### Target minimum direct gap of Na2GeO3 (Cmc2_1) and the biaxial strain in the (001) plane that yields it

The aim is to find the biaxial strain in the (001) plane that brings the minimum direct gap of Na2GeO3 (Cmc2_1) to 3.912 eV, within 0.005 eV. We answer this with r2SCAN+D3(BJ) in GPAW 26.7.0. The crystal structures come from a prior relaxation with PBEsol. The available settings are limited to 0, +0.75, +1.5 and +2.25 %.

Our starting point is 0 %, with a result of 3.979 eV. Since the first run starts from the edge of the range and gives too high a value, the search can only move one way. The run with +1.5 % follows and gives 3.910 eV. This value is within the tolerance, which ends the search. Between the runs, exactly 3.912 eV corresponds to roughly +1.457 %.